### Required biaxial strain in the (001) plane for a target band gap in WMoO6 (Amm2)

We need the biaxial strain in the (001) plane that brings the band gap of WMoO6 (Amm2) to 2.78 eV, within 0.02 eV. Runs are made with HSE06@PBE in GPAW. Before these calculations, the structures were relaxed with PBEsol. We can run at -2, -1, 0, +1 and +2 % and at no other setting.

We begin at 0 % and get 3.00 eV. That is too high. One run does not show which way to go, so a second run is made at +1 %. It gives 2.87 eV. A straight line through the last two runs reaches the target at about +1.7 %. The nearest available setting is +2 %. It gives 2.77 eV. This falls within the tolerance, and the search is done.

Run log, in chronological order:

| strain (%) | band gap (eV) |
|---|---|
| 0 | 3.00 |
| 1 | 2.87 |
| 2 | 2.77 |